At what pressure does the density of VBO4 (I-4) reach 2.96 g/cm³, within 0.03 g/cm³? Calculations with r2SCAN in VASP 6.6.1 answer this. The choice of settings is fixed. Calculations can be done at 0, 2, 4 and 6 GPa, and at no other values.

First try: 0 GPa. This gives 2.46 g/cm³.

Here the result is too low. It is known that pressure raises the density. Following this, we try 4 GPa. It yields 2.95 g/cm³.

This is within the tolerance. The search ends.